In this exercise I search 12 crystals of space group Cm for a minimum optical phonon frequency of 111.85 cm⁻¹, within 4.00 cm⁻¹, calculating one candidate at a time with PET-OMAD-S in UPET. The table below lists the volume per atom of each candidate, taken from earlier calculations.

| candidate | volume per atom (Å³) |
|---|---|
| Y2ScInN4 | 13.105 |
| TaNbWP3 | 15.018 |
| Al3GaSbAs3 | 24.238 |
| Ru2MoSi4Ge2 | 13.986 |
| Cd6HgTe6Se | 33.362 |
| Ga3In3As2P4 | 23.620 |
| In6AsP5 | 25.863 |
| Sr4IBr7 | 37.566 |
| InB5Sb5As | 19.209 |
| GaB4As5 | 15.107 |
| ZrSi5Ge5C | 20.065 |
| Zr3Nb3CN5 | 11.178 |

To pick candidates, I rely on what earlier results show for crystals of space group Cm: those with a larger volume per atom mostly have a lower minimum optical phonon frequency.

Starting with Al3GaSbAs3, I find 54.81 cm⁻¹. The result is below the target. I therefore choose Ru2MoSi4Ge2, with a smaller volume per atom of 13.986 Å³, and get 123.87 cm⁻¹. A straight line through the last two results puts the target at a volume per atom of about 15.770 Å³. Of the candidates left, GaB4As5 comes nearest (15.107 Å³), and it gives 84.40 cm⁻¹. I need a higher value, so I go to a crystal with a smaller volume per atom. For TaNbWP3, with 15.018 Å³, I get 113.18 cm⁻¹. That fits 111.85 cm⁻¹ within the tolerance, and the search ends after four runs.